### Tuning the lattice parameter a of Ga2O3 (C2/m) by share of Ga replaced by Sn

At what share of Ga replaced by Sn does the lattice parameter a of Ga2O3 (C2/m) equal 12.42 Å to within 0.02 Å? This is determined by PBEsol calculations in VASP. The set of permitted settings is restricted to 0, 8.33, 12.5 and 25 %.

A first calculation at 0 % returns 12.28 Å.

With 8.33 %, the next run gives 12.38 Å. This setting was chosen because the first run, made at the outermost available setting, gave a value below the target, which leaves settings on one side only.

A straight line through the last two runs reaches the target at about 11.7 %. The nearest available setting is 12.5 %, which gives 12.43 Å.

With this result the target of 12.42 Å is reached within the tolerance, and the search stops.